Goal: find the pressure at which Mo (bcc) has a mean nearest-neighbour distance of 2.689 Å, within 0.002 Å. We use PBE calculations in CP2K. The data set covers 0, 5, 10 and 15 GPa and no other settings.

The first run, at 0 GPa, gives 2.736 Å. So far the result is too high. We know that pressure usually brings the atoms closer together. This points to 5 GPa, which gives 2.719 Å. Drawing a straight line through the last two results puts the target near 13.8 GPa. The closest setting we can use is 15 GPa. The result is 2.690 Å. The target is met within the tolerance. The search ends after three runs.